Runs with PBEsol in the unnamed plane-wave code were made to find the pressure at which MgO (rock salt) had a volume per atom of 9.17 Å³, within 0.03 Å³. Calculations could be carried out only at -2, -1, 0, 0.3, 0.7, 1.5, 3, 7.5 and 10 GPa.

The first run, at 0 GPa, gave 9.35 Å³. The run left the value too high. As pressure lowers the volume per atom, the setting was moved to 0.7 GPa, and the result was 9.31 Å³. A straight line through the last two runs reached the target at about 3.15 GPa. The nearest setting available was 3 GPa, which gave 9.18 Å³. This was within the tolerance of the target, and the search ended after three runs.